Finding a crystal with a given minimum direct gap among crystals that contain lead

Which of 17 crystals that contain lead has a minimum direct gap of 2.741 eV, within 0.090 eV? We calculate the minimum direct gap for one candidate at a time, with revTPSS in VASP 6.6.1. We take the structures as relaxed with PBEsol.

The mean atomic mass needs no new calculation. The table shows it for each candidate.

```json
[
  {"candidate": "CsPbI3", "structure": "cubic perovskite", "mean atomic mass (u)": 144.2},
  {"candidate": "CaTi2PbO6", "structure": "Pmm2", "mean atomic mass (u)": 43.9},
  {"candidate": "CuPb2BrO2", "structure": "R-3m", "mean atomic mass (u)": 98.3},
  {"candidate": "ZrHfPb2O6", "structure": "P4mm", "mean atomic mass (u)": 78.0},
  {"candidate": "Cd3PbTe4", "structure": "R3m", "mean atomic mass (u)": 131.9},
  {"candidate": "Sr2HfPbO6", "structure": "P4/mmm", "mean atomic mass (u)": 65.7},
  {"candidate": "TiSnPb2O6", "structure": "P4mm", "mean atomic mass (u)": 67.7},
  {"candidate": "Ca3PbO4", "structure": "C2/m", "mean atomic mass (u)": 48.9},
  {"candidate": "Sr2TiPbO6", "structure": "Fm-3m", "mean atomic mass (u)": 52.6},
  {"candidate": "Pb5SeS4", "structure": "Immm", "mean atomic mass (u)": 124.3},
  {"candidate": "ZrSnPb2O6", "structure": "P4mm", "mean atomic mass (u)": 72.0},
  {"candidate": "Hf2SnPbO6", "structure": "P4/mmm", "mean atomic mass (u)": 77.9},
  {"candidate": "PbZrO3", "structure": "cubic perovskite", "mean atomic mass (u)": 69.3},
  {"candidate": "BaTi2PbO6", "structure": "Pmm2", "mean atomic mass (u)": 53.6},
  {"candidate": "MoPbO4", "structure": "I4_1/a", "mean atomic mass (u)": 61.2},
  {"candidate": "GePbSeS", "structure": "Pmn2_1", "mean atomic mass (u)": 97.7},
  {"candidate": "CsPbI2Cl", "structure": "Pmmm", "mean atomic mass (u)": 125.9}
]
```

Earlier data on crystals that contain lead show a trend. Those with a higher mean atomic mass mostly have a smaller minimum direct gap. We let this trend guide the search.

1. BaTi2PbO6 goes first. It gives 2.203 eV.
2. Too low. CaTi2PbO6 has a lower mean atomic mass, 43.9 u. Its result is 2.698 eV.

This is the crystal we are looking for, so the search ends.